### Selection from crystals that contain sodium by mean nearest-neighbour distance

Which of 15 crystals that contain sodium has a mean nearest-neighbour distance of 3.2329 Å, within 0.0600 Å, is examined here with PET-OMAD-S in UPET, the mean nearest-neighbour distance being calculated for one candidate at a time.

The table below lists the known mean atomic mass of each candidate.

| candidate | structure | mean atomic mass (u) |
|---|---|---|
| KNa3Mg4Sb4 | I4mm | 57.7 |
| NaScS2 | R-3m | 33.0 |
| NaYZnN2 | I4mm | 41.1 |
| BaNa2 | P6_3/mmc | 61.1 |
| Na4BrF3 | Pm-3m | 28.6 |
| Na2HgCl3 | P-3m1 | 58.8 |
| RbNa3Br4 | Pm-3m | 59.3 |
| K4NaCl5 | Immm | 35.7 |
| NaHO | P2_1/m | 13.3 |
| NaCl | rock salt | 29.2 |
| RbNaH2 | P4/mmm | 27.6 |
| KNa2BN2 | I4/mmm | 20.7 |
| NaLiTaNbO6 | C2 | 40.0 |
| K2NaSb | P6_3mc | 55.7 |
| Na3Sn | I4/mmm | 46.9 |

In earlier results for crystals that contain sodium, crystals with a higher mean atomic mass were mostly found to have a larger mean nearest-neighbour distance, and this was taken into account in choosing the next candidate. The first crystal examined is K4NaCl5, and its mean nearest-neighbour distance is 3.0126 Å. The result lies below the target. Accordingly, NaLiTaNbO6, whose mean atomic mass of 40.0 u is higher, is calculated next and gives 1.9920 Å. The result for NaLiTaNbO6 moved away from the target, contrary to the rule of thumb, so the mean atomic mass alone does not decide the outcome. The search is nevertheless continued. To raise the result, a crystal with a higher mean atomic mass is selected: BaNa2 (61.1 u). Its calculation yields 3.7650 Å. A straight-line estimate through the latest two results gives a mean atomic mass of about 54.8 u. Of the candidates not yet calculated, K2NaSb lies nearest, at 55.7 u, and yields 3.2727 Å. This crystal meets the target within the tolerance and is thus the one being looked for.